**Finding a match for a specified substitution energy among bismuth-doped crystals**

The goal was to identify which of 9 bismuth-doped crystals has a substitution energy of 1.005 eV to within 0.050 eV. For this purpose, the substitution energy was calculated with PET-OMAD-S in UPET, one candidate after another. Earlier calculations provide the distance to the site's neighbours for each candidate, and these values are collected in the following table.

| candidate | crystal structure | defect | mean distance to neighbours (Å) |
|---|---|---|---|
| Si5Ge | P-3m1 | Bi-doped, cell of 36 atoms | 2.6382 |
| Si4GeSn3 | P-43m | Bi-doped, cell of 32 atoms | 2.7235 |
| SnPbTeS | R3m | Bi-doped, cell of 28 atoms | 2.9911 |
| SnPbSe2 | P1 | Bi-doped, cell of 24 atoms | 2.9746 |
| Cu3SbSe4 | Pmn2_1 | Bi-doped, cell of 32 atoms | 2.7385 |
| Li2Mg3As2Se | P4/mmm | Bi-doped, cell of 32 atoms | 2.7914 |
| Cu2ZnSnS4 | I-42m | Bi-doped, cell of 32 atoms | 2.6292 |
| Ge11Sn | P3m1 | Bi-doped, cell of 48 atoms | 2.7118 |
| Te | P3_221 | Bi-doped, cell of 27 atoms | 3.0642 |

Earlier results for bismuth-doped crystals link a larger distance to the site's neighbours to a lower substitution energy in most cases, and this tendency served as a guide in choosing among them.

The first candidate, Bi-doped Si4GeSn3, gives a substitution energy of 0.913 eV. The value falls short of the target, and we therefore selected Bi-doped Si5Ge, whose distance to the site's neighbours of 2.6382 Å is smaller. Its calculation gives 1.569 eV. Going by a linear estimate through the last two results, the target lies at a distance to the site's neighbours near 2.7115 Å. Among the remaining crystals, Bi-doped Ge11Sn is closest with 2.7118 Å, and it gives 0.967 eV. With agreement within the tolerance, this crystal is the one sought, found after three runs.